Among 9 crystals of space group R-3m that contain sulfur, we looked for a density of 7.62 g/cm³, within 0.08 g/cm³. The density was computed with rev-vdW-DF2 in CP2K for one candidate at a time.

The mean atomic mass of each candidate is known and given in the table.

```json
[
  {"candidate": "YTlS2", "mean atomic mass (u)": 89.4},
  {"candidate": "LuTlS2", "mean atomic mass (u)": 110.9},
  {"candidate": "Zn2SeS", "mean atomic mass (u)": 60.4},
  {"candidate": "Pb2SeS", "mean atomic mass (u)": 131.4},
  {"candidate": "Pb8Te4SeS3", "mean atomic mass (u)": 146.4},
  {"candidate": "Bi2TeS2", "mean atomic mass (u)": 121.9},
  {"candidate": "SnS2", "mean atomic mass (u)": 60.9},
  {"candidate": "Sn8Te4SeS3", "mean atomic mass (u)": 102.2},
  {"candidate": "InCo3SnS2", "mean atomic mass (u)": 67.8}
]
```

The choice of candidates followed a trend from earlier results for crystals of space group R-3m that contain sulfur. In these, the mean atomic mass and the density mostly rise together.

We began with LuTlS2, which gives 7.41 g/cm³.

To raise the result, we chose Bi2TeS2, whose mean atomic mass is higher (121.9 u). This gives 6.90 g/cm³.

Bi2TeS2 does not follow the rule of thumb, since its result lies further from the target. The mean atomic mass is not the only factor. To raise the result, we chose Pb8Te4SeS3, whose mean atomic mass is higher (146.4 u). This gives 7.60 g/cm³.

The result lies within the tolerance. This crystal is the one sought for a target of 7.62 g/cm³, found after three runs.